For TiNi2RuSi8 (Cmmm), I want to know at which pressure the lattice parameter c equals 3.5999 Å to within 0.0030 Å. I run VASP with PBEsol at a series of settings to find out. I can only run calculations at the following settings: 0, 4, 8, 12 and 16 GPa.

My first calculation was at 0 GPa. The result is 3.6698 Å. The value so far was too high. Since pressure usually shortens the lattice parameters, I moved to 8 GPa, on the side this points to, and obtained 3.6223 Å. From a straight line through the two most recent points, the target should be near 11.8 GPa. Running at 12 GPa, the closest available setting, gives 3.6052 Å. I kept going in the same direction, to 16 GPa, since the last step was not large enough. This gave 3.5913 Å. The search stops here without success. Between the neighbouring settings 12 GPa and 16 GPa, the result passes the target of 3.5999 Å, but neither of them comes within the tolerance. Of the two, 12 GPa is closer, giving 3.6052 Å. Linear interpolation between their results puts the target at about 13.5 GPa.